**SiC (zinc blende): setting the electron affinity by thickness of a hydrogen-capped film with (110) faces**

The aim is to find the thickness of a hydrogen-capped film with (110) faces at which the electron affinity of SiC (zinc blende) reaches 3.083 eV, to within 0.040 eV. Calculations with r2SCAN in GPAW are used for this. The geometries used were relaxed with PBE in advance. Calculations are restricted to 6.2, 10.8, 15.5 and 20.1 Å, with no values in between.

The search starts at 6.2 Å, which gives 2.478 eV. The search began at one end of the range, where the value came out too low. Moving to the only side left, 10.8 Å gives 3.067 eV. The result is close enough to the target, and no further runs are needed.